Using LDA in SIESTA 5.4.2, I calculate the degree of spin polarisation near the Fermi level of 9 crystals of four elements one by one until one comes to 48.22 %, within 2.00 %. The crystal structures come from an earlier relaxation with PBE. Below is the mean atomic mass of all candidates, known before the search.

| candidate | structure | mean atomic mass (u) |
|---|---|---|
| MgMnGe2N4 | Cm | 35 |
| Sr2ZrRuO6 | P4/mmm | 46 |
| RbBaFe4As4 | Cmmm | 75 |
| InTlCo2Cu2 | P-6m2 | 94 |
| MnNiPdPt | Pmmm | 104 |
| CsRbFe4As4 | Cmmm | 74 |
| MnCoNiPt | Pmmm | 92 |
| GaInCo2Cu2 | P-6m2 | 72 |
| MgCoGe2N4 | Cm | 36 |

Earlier results for crystals of four elements show that those with a higher mean atomic mass mostly have a lower degree of spin polarisation near the Fermi level. I use this to choose the next candidate.

For GaInCo2Cu2, the first candidate, I get a degree of spin polarisation near the Fermi level of 42.05 %.

Since the value is too low, I move to Sr2ZrRuO6, whose mean atomic mass is lower at 46 u. The result is 16.37 %.

The result for Sr2ZrRuO6 moved away from the target, against the rule of thumb, so mean atomic mass is not all that counts. I continue the search. Since the value is too low, I move to MgMnGe2N4, whose mean atomic mass is lower at 35 u. The result is 47.26 %.

So this crystal is the one I wanted, and I stop here.